## A screen of crystals of two elements for a given minimum direct gap

Which of 10 crystals of two elements has a minimum direct gap of 7.2 eV, within 0.3 eV? We calculate the minimum direct gap for one candidate at a time, with MGGAC in VASP 6.6.1. We did not relax the structures again. They had been relaxed with r2SCAN+D3(BJ) before.

We start from the mean atomic mass, which is known for all candidates:

```
candidate       mean atomic mass (u)
SeO2 (Aea2)                    36.99
SiF4 (C2/c)                    20.82
PS2 (C2/m)                     31.70
AuCl3 (P2_1/c)                 75.83
SO2 (Aea2)                     21.35
InTe (P-6m2)                  121.21
GeF4 (C2/c)                    29.72
CO2 (rutile)                   14.67
CS2 (rutile)                   25.38
Te2C (rutile)                  89.07
```

We choose the next candidate with a rule from earlier results. For crystals of two elements, the minimum direct gap is mostly smaller when the mean atomic mass is higher.

The first candidate is CO2. Its minimum direct gap comes out as 8.3 eV. This is too high. So we pick a crystal with a higher mean atomic mass: GeF4, with 29.72 u. It gives 7.0 eV. That is close enough. GeF4 gives 7.0 eV, which matches the target of 7.2 eV.